This search aimed to find the share of F replaced by Cl that brings the mean nearest-neighbour distance of CsF (rock salt) to 3.364 Å, within 0.020 Å. All runs used PBEsol in Quantum ESPRESSO. Calculations could be set up at 0, 25, 50, 75 and 100 % and at no other settings.

A first run was made at 25 % and gave 3.145 Å. Because the value was too low and one run gave no direction, we made a second run at 50 %. It came out at 3.271 Å.

Following a straight line through the last two points, the target should be reached near 68 %. We used 75 %, the nearest available setting, and obtained 3.368 Å. This was within the tolerance, so the search ended after three runs.